The density of MnWO4 (P2/c) should come to 7.45 g/cm³, within 0.02 g/cm³. The question is which biaxial strain in the (100) plane achieves this. Runs with PBEsol in GPAW are used to find out. Settings are fixed in advance. They are 0, +1.5, +3 and +4.5 %, and runs are possible at these only.

First run: at +4.5 %, the value is 7.12 g/cm³. The value so far is too low. It is known that stretching a crystal usually lowers its density. The next setting is therefore +3 %. It gives 7.23 g/cm³. A straight line through the last two runs reaches the target at about 0.0 %. The nearest available setting is 0 %. It gives 7.44 g/cm³. The target is met. The search ends here, after three runs.

The table lists all runs described above. They appear in the order they were made.

```
strain (%)	density (g/cm³)
4.5	7.12
3	7.23
0	7.44
```